Search of crystals of space group P4/mmm for a wanted density

The question was which of 16 crystals of space group P4/mmm has a density of 15.444 g/cm³, within 0.300 g/cm³. The density was calculated with PET-MAD-S 1.6 in UPET, for one candidate at a time. Below, each candidate is given with its mean atomic mass, which was known in advance.

```
candidate    mean atomic mass (u)
MgPbF4                         51
TiNbB2                         41
Cs2GeSnCl6                     67
TiTa2Nb2Ru5                   110
Sr2Ti3PbO9                     45
TiMo5                          88
ZnPt                          130
GePbB12                        29
ZrTi3Nb2N6                     42
ZrNbN2                         53
TiNb3                          82
TiMo3                          84
Ti2TaNbRu4                     97
Al3CuRu2                       58
In2CN                          64
Rb2NaBiF6                      52
```

Earlier results for crystals of space group P4/mmm show that those with a higher mean atomic mass mostly have a higher density, and this was used to guide the choice of candidates.

1. For Al3CuRu2, the first candidate, the density came out as 7.297 g/cm³.
2. To bring the result up, ZnPt was taken next, as its mean atomic mass of 130 u is higher. It gave 15.273 g/cm³.

This agrees with the target of 15.444 g/cm³ within the tolerance, and the search was concluded with this crystal. In total, two runs were made.